We looked for a crystal among 13 films that contain magnesium whose band gap is 2.712 eV, with a tolerance of 0.100 eV. Each candidate was calculated in turn with PBEsol in VASP 6.6.1.

Here are the mean nearest-neighbour distances of all the candidates, as found in earlier calculations.

| candidate | crystal structure | film | mean nearest-neighbour distance (Å) |
|---|---|---|---|
| MgGeO3(11-20) | R-3 | 5.0 Å | 1.8634 |
| MgCd3O4(010) | Amm2 | 4.3 Å | 2.0518 |
| Mg2AgAu(110) | – | 9 Å, Ag at the surface | 2.8027 |
| MgCd2Te2Se(11-20) | P3m1 | 4.5 Å | 2.6349 |
| LiMg2(10-10) | P-3m1 | 10.9 Å | 3.0482 |
| Mg3ZnSnO5(100) | – | 9 Å, Sn at the surface | 2.0198 |
| Mg6SiGe2(001) | Immm | 6.7 Å | 2.7214 |
| MgBeO2(11-20) | P3m1 | 4.5 Å | 1.6607 |
| MgGaN(100) | P4/nmm | 6.3 Å | 1.9117 |
| MgZrInRu(110) | P4mm | 4.6 Å | 2.6766 |
| MgZn2Te3(11-20) | P3m1 | 4.4 Å | 2.5890 |
| MgCd2S3(010) | Imm2 | 6.1 Å | 2.4466 |
| MgZnNF(11-20) | P-6m2 | 5.3 Å | 1.9565 |

Previous results for films that contain magnesium suggest that the mean nearest-neighbour distance and the band gap tend to move in opposite directions: a larger mean nearest-neighbour distance mostly means a smaller band gap. We let this guide our choice.

We started with MgBeO2(11-20), which gives 3.324 eV. This is higher than we want, so we went to MgGeO3(11-20), whose mean nearest-neighbour distance of 1.8634 Å is larger. We get 2.669 eV. This matches 2.712 eV within the tolerance, so the search is over.